### Finding the crystal among crystals that contain lithium with the wanted Fermi velocity

Among 11 crystals that contain lithium, we are looking for a Fermi velocity of 8.24 ×10⁵ m/s, within 0.20 ×10⁵ m/s, calculating one candidate after another with PW91 in GPAW 26.7.0.

Each candidate's mean atomic mass is known in advance, and the list is below.

| candidate | mean atomic mass (u) |
|---|---|
| Li2AgSn (F-43m) | 60.12 |
| LiInO (P4/mmm) | 45.92 |
| LiAu (CsCl type) | 101.95 |
| Li3Pb (Fm-3m) | 57.00 |
| Li3In (Fm-3m) | 33.91 |
| LiZn2Ni (Heusler) | 49.10 |
| Li2AuSn (F-43m) | 82.39 |
| LiBi (P4/mmm) | 107.96 |
| LiAl3 (Cu3Au type) | 21.97 |
| Li3In (I4/mmm) | 33.91 |
| LiAl2Co (Heusler) | 29.96 |

For crystals that contain lithium, past results suggest that a higher Fermi velocity usually comes with a higher mean atomic mass. We pick candidates with that in mind.

We began with LiAl2Co, whose Fermi velocity comes out at 5.19 ×10⁵ m/s. That is too low, so we moved to a crystal with a higher mean atomic mass: Li2AgSn, at 60.12 u. It gives 9.85 ×10⁵ m/s. A linear estimate from the last two results points to a mean atomic mass near 49.70 u. The nearest remaining candidate is LiZn2Ni (49.10 u), which gives 7.97 ×10⁵ m/s. To bring the value up to the target, we chose a crystal with a higher mean atomic mass, namely Li3Pb at 57.00 u. The result is 8.18 ×10⁵ m/s. This is the one we were looking for, found after four runs.